I look for the pressure that gives TiTaCN (R3m) a density of 10.03 g/cm³, within 0.01 g/cm³. Method: SevenNet-l3i5, run in SevenNet. I can only run the calculation at 0, 2, 4 and 6 GPa.

I start at 2 GPa. It gives 10.11 g/cm³. So far the result is too high. I know that pressure raises the density. That points to 0 GPa, and there I got 10.03 g/cm³. That meets the target of 10.03 g/cm³, and I end the search.